Question: which of 12 crystals of space group C2 reaches a maximum zone-centre phonon frequency without LO shift of 393 cm⁻¹, within 20 cm⁻¹? I compute candidates one by one using PET-OMAD-S in UPET. Known volumes per atom from earlier calculations, one per candidate:

| candidate | volume per atom (Å³) |
|---|---|
| NaV2BiO7 | 15.047 |
| Ta3SiGe5 | 15.557 |
| Sb4Te3Se3 | 29.176 |
| TiNbSi3Ge | 14.503 |
| Li2HfMoO6 | 12.050 |
| YScN2 | 12.746 |
| Sc4AlGaN6 | 10.419 |
| Zn4SiSn3As8 | 24.134 |
| Al2Cu2Se3S | 20.410 |
| ZrTiSi2Ge2 | 15.869 |
| Cu2IN | 19.302 |
| In4SeS5 | 22.543 |

Guide for the choice: in earlier results for crystals of space group C2, crystals with a larger volume per atom have mostly had a lower maximum zone-centre phonon frequency without LO shift.

The search begins with Sb4Te3Se3, with a maximum zone-centre phonon frequency without LO shift of 183 cm⁻¹. Below the target, so the next candidate should have a smaller volume per atom. Zn4SiSn3As8, at 24.134 Å³, gives 371 cm⁻¹. A linear estimate places the target at about 23.544 Å³ in volume per atom. Among the remaining crystals, In4SeS5 (22.543 Å³) is nearest. Its result is 327 cm⁻¹. Contrary to the rule of thumb, the result for In4SeS5 drifted away from the target. The volume per atom is not the only factor. Since the value falls short, I move to a smaller volume per atom and choose Al2Cu2Se3S (20.410 Å³). The result is 402 cm⁻¹. This crystal meets the target, which ends the search after four runs.